Finding the biaxial strain in the (110) plane that gives RbZnF3 (cubic perovskite) a prescribed density

The density of RbZnF3 (cubic perovskite) is to be brought to 5.037 g/cm³, with a tolerance of 0.009 g/cm³, by varying the biaxial strain in the (110) plane. All values are obtained from PET-OMAD-S calculations in UPET 0.3.1. The settings at which a calculation may be performed are restricted to -1, 0, +1 and +2 %.

A first run is made at 0 %, and a value of 4.979 g/cm³ is obtained. The next setting is fixed by the observation that stretching a crystal usually lowers its density. As the present value is too low, the run is made at -1 %. It gives 5.038 g/cm³. This is within the tolerance, and the search is ended. From interpolation between the runs, the setting for exactly 5.037 g/cm³ is estimated to be about -0.98 %.